Matching a target shear modulus within a set of crystals that contain carbon

Which of 11 crystals that contain carbon has a shear modulus of 170 GPa, within 6 GPa? Candidates are calculated one after another with PET-OMat-S, run in UPET 0.3.1.

Known volume per atom of the candidates, from previous calculations:

| candidate | structure | volume per atom (Å³) |
|---|---|---|
| PrMn3C2 | P6/mmm | 11.31 |
| ScMoC2 | P6_3/mmc | 11.11 |
| Ti4ZnGeC2 | P-6m2 | 13.67 |
| Hf5CN4 | R-3m | 11.85 |
| Ta3NbC4 | Pmm2 | 11.64 |
| ZrHf3CN3 | R3m | 12.02 |
| In2CS | P3m1 | 21.45 |
| Si2Ge5C3 | R3m | 15.42 |
| Si6Ge7Pb2C | P3m1 | 22.72 |
| TiMo3C4 | P3m1 | 12.07 |
| HfTi5W2C8 | C2/m | 10.53 |

The choice was guided by earlier results for crystals that contain carbon: where the volume per atom is larger, the shear modulus is mostly lower.

1. A first calculation, for Si2Ge5C3, gives 42 GPa.
2. Below target, so the next candidate has a smaller volume per atom: ScMoC2 at 11.11 Å³, giving 141 GPa.
3. Since the last value falls short of the target, a candidate with a smaller volume per atom is chosen. HfTi5W2C8 (10.53 Å³) gives 183 GPa.

The search ends without a match. From the results so far and the rule of the search, the wanted crystal should have a volume per atom between 10.53 Å³ and 11.11 Å³, but none of the untried candidates falls in that range. The closest result was that of HfTi5W2C8, at 183 GPa.